The question was at which pressure the lattice parameter c of Al2Ga4AsP5 (Pmm2) would reach 16.34 Å, within 0.01 Å, and we answered it with MACE-MPA-0+D3(BJ) calculations in MACE. Only the settings 0, 1, 2 and 3 GPa are admissible for the calculations.

The first run, at 0 GPa, gave 16.45 Å.

Since pressure usually shortens the lattice parameters, and our value was too high, we went to 2 GPa next. It came out at 16.34 Å. So we had hit the target within the tolerance and stopped.